### On the share of Al replaced by Ga at which SrAlSiH (P3m1) attains a set density

The search concerns SrAlSiH (P3m1): which share of Al replaced by Ga gives a density of 3.59 g/cm³, within 0.05 g/cm³? It is carried out with r2SCAN in the unnamed code. Runs are restricted to the settings 0, 25, 50, 75 and 100 %.

The first run is made at 100 %. Result: 4.13 g/cm³. An extreme setting was used first and produced a result above the target. Only one side of the range is left to search. 75 % gave 3.87 g/cm³.

A linear estimate from the last two runs puts the target near 48 %. The closest setting available is 50 %, which gives 3.62 g/cm³. The target is reached within the tolerance, and the search is stopped.